Finding a band gap match among crystals of two elements

Which of 13 crystals of two elements has a band gap of 2.78 eV, within 0.10 eV? Candidates are calculated one by one with MGGAC in VASP 6.6.1. The crystal structures used here had been relaxed with r2SCAN. Mean atomic mass, already available, per candidate:

```
candidate,structure,mean atomic mass (u)
TiO2,I4_1/amd,26.62
Si3P4,P-43m,29.74
GaSb,zinc blende,95.74
BaPb2,CdI2 type,183.91
InSb,zinc blende,118.29
SnO2,rutile,50.24
MgC2,P4_2/mnm,16.11
AlP,zinc blende,28.98
Al3Cu2,P-3m1,41.61
CuPd3,I4/mmm,95.70
BaGe2,CdI2 type,94.20
Hf3Pt4,I4/mmm,187.97
GaN,zinc blende,41.87
```

Guide for the selection: in earlier results for crystals of two elements, mean atomic masses and band gaps mostly move in opposite directions.

The first crystal calculated is SnO2, with a band gap of 2.25 eV. Result too low. Next candidate TiO2, mean atomic mass 26.62 u, lower than before. Result 2.82 eV. That matches the target of 2.78 eV, so this crystal is the answer. Search closed after two runs.